# Searching films that contain phosphorus for a wanted work function

The question: which of 12 films that contain phosphorus has a work function of 2.46 eV, within 0.10 eV? The work function is calculated with r2SCAN in VASP 6.6.1, one candidate at a time.

Previous calculations already give one property for each candidate. That property is the mean nearest-neighbour distance. The table shows it.

| candidate | crystal structure | film | mean nearest-neighbour distance (Å) |
|---|---|---|---|
| NiP2(001) | C2/c | 12.1 Å | 2.18 |
| AlIn2SbP2(11-20) | P-3m1 | 7.6 Å | 2.55 |
| Ta2NbP3(10-10) | P-62m | 19.7 Å | 2.51 |
| GaBP2(11-20) | R3m | 5.3 Å | 2.03 |
| GaRu2P(100) | P2_1 | 14.1 Å | 2.33 |
| MoP(11-20) | WC type | 6.4 Å | 2.40 |
| Nb2PC(11-20) | P6_3/mmc | 8.2 Å | 2.24 |
| CoWP(001) | Pnma | 6.7 Å | 2.23 |
| P3N5(100) | Imm2 | 6.5 Å | 1.62 |
| ErP(001) | rock salt | 5.6 Å | 2.76 |
| SrZrPI(11-20) | R3m | 6.0 Å | 2.78 |
| K2PbPCl(100) | Cmmm | 6.5 Å | 2.98 |

Earlier results for films that contain phosphorus show a trend. Those with a larger mean nearest-neighbour distance mostly have a smaller work function. We use this to guide the choice. The search begins with ErP(001), which gives 4.04 eV. The result is too high. K2PbPCl(100) has a larger mean nearest-neighbour distance, namely 2.98 Å. It comes out at 2.46 eV. This is the crystal we were looking for. Its result matches the target, 2.46 eV.